The biaxial strain in the (001) plane is sought at which GaIn2P3 (Cm) has a minimum direct gap of 2.353 eV, to within 0.005 eV. The minimum direct gap is calculated with PBE0@PBE using GPAW. Structural relaxation preceded these calculations and was carried out with LDA. Calculations are available only at the following settings: -1.5, -1, -0.5 and 0 %.

Run 1 is made at 0 % and gives 2.284 eV. The first run used the extreme setting at one end of the available range, and its value was already too low. Only settings on one side of it could therefore raise the value, and the next run used -0.5 %, which gave 2.321 eV. A straight line through the last two runs reaches the target at about -0.93 %. The nearest available setting is -1 %, which gives 2.352 eV. This meets the target within the tolerance. In total, three runs were needed.

The runs described above are given in the table below in chronological order.

| strain (%) | minimum direct gap (eV) |
|---|---|
| 0 | 2.284 |
| -0.5 | 2.321 |
| -1 | 2.352 |